Finding the strain along [100] under uniaxial stress that gives NbAlRu2 (P4/mmm) the wanted density

The aim is to locate the strain along [100] under uniaxial stress for which NbAlRu2 (P4/mmm) has a density of 9.017 g/cm³, accurate to 0.010 g/cm³, and GPAW 26.7.0 calculations at the PBE level serve this purpose. It should be kept in mind that the available settings are limited to -1.2, 0, +1.2 and +2.4 %.

Starting at 0 %, one obtains 9.039 g/cm³. The result so far was too high, and since stretching a crystal usually lowers its density, the next run used +2.4 %, which gave 8.944 g/cm³. With the target enclosed by the values at 0 % and +2.4 %, a run at the intermediate setting +1.2 % follows, giving 8.991 g/cm³. No available setting satisfies the target of 9.017 g/cm³. The results for the adjacent settings 0 % and +1.2 % lie on either side of it without coming within the tolerance, and the nearer of them, 0 %, gives 9.039 g/cm³. Interpolating linearly between the two suggests that the target would be reached at about +0.6 %.